Which of the crystals that contain lanthanum has the wanted effective electron mass

Goal: among 11 crystals that contain lanthanum, find one whose effective electron mass is 1.133 mₑ within 0.030 mₑ. Method: SCAN calculations in VASP 6.6.1, one candidate after another.

Each candidate's band gap is known from earlier calculations. The values are:

```json
[
  {"candidate": "La6Ag2SiGeS14", "structure": "P3", "band gap (eV)": 2.276},
  {"candidate": "LaYAl2O6", "structure": "R32", "band gap (eV)": 5.093},
  {"candidate": "LaYO3", "structure": "P3m1", "band gap (eV)": 4.470},
  {"candidate": "KLaZr2O6", "structure": "Amm2", "band gap (eV)": 3.757},
  {"candidate": "LaLuMgO4", "structure": "I4mm", "band gap (eV)": 3.357},
  {"candidate": "La3AgSiS7", "structure": "P6_3", "band gap (eV)": 2.267},
  {"candidate": "LaTeCl", "structure": "P4/nmm", "band gap (eV)": 0.987},
  {"candidate": "LaTiAlSnO6", "structure": "F-43m", "band gap (eV)": 2.290},
  {"candidate": "KLaSn2O6", "structure": "P4/mmm", "band gap (eV)": 2.194},
  {"candidate": "KLaZr2O6", "structure": "Pmm2", "band gap (eV)": 3.780},
  {"candidate": "LaTaSn2O6", "structure": "Fm-3m", "band gap (eV)": 1.514}
]
```

To decide which candidate to try, we use what is known about crystals that contain lanthanum. Earlier results show that those with a larger band gap mostly have a larger effective electron mass. First, LaTeCl is calculated. The result is an effective electron mass of 0.431 mₑ. Too low. Following the rule of thumb, we pick LaLuMgO4, with a larger band gap of 3.357 eV. The result is 0.546 mₑ. To raise the result, we choose a larger band gap. The candidate LaYO3 (4.470 eV) gives 1.004 mₑ. Linear estimate: a band gap of about 4.783 eV. Nearest candidate left: LaYAl2O6, with 5.093 eV. Result: 1.152 mₑ. This crystal meets the target of 1.133 mₑ within the tolerance. The search ends here, after four runs.